Candidates: 15 crystals that contain silicon. Target elastic constant C12 164 GPa ± 6 GPa. One calculation per candidate, PET-OMat-S, UPET.

Candidates with their volume per atom, as calculated before:

```
candidate            volume per atom (Å³)
Ti2SiN (R-3m)                      12.649
HfTiSi (R3m)                       19.266
HfFe6Si6 (P6/mmm)                  12.271
V2NiPdSi2 (R3m)                    15.068
VSi4C5 (R3m)                       10.720
Al3Co4Si (R3)                      11.748
Ni7RuSi4 (P-3m1)                   11.227
Hf5SiN8 (R-3m)                     12.522
Ru3WSi2 (P4/mmm)                   13.365
MnCo2Si (Heusler)                  11.158
Fe6Si3GeSn2 (P-6m2)                14.455
SiGe9 (I-4m2)                      23.530
Fe6SiGe (P4/mmm)                   11.704
SrSi2 (CdI2 type)                  23.585
Ga2SiS (I-42d)                     22.289
```

Previous results for crystals that contain silicon: larger volume per atom, mostly lower elastic constant C12. Used to order the candidates.

Began with Ga2SiS, which gives 44 GPa. Below target, so smaller volume per atom next: HfFe6Si6, volume per atom 12.271 Å³, gives 162 GPa. This crystal fits. No further candidates checked.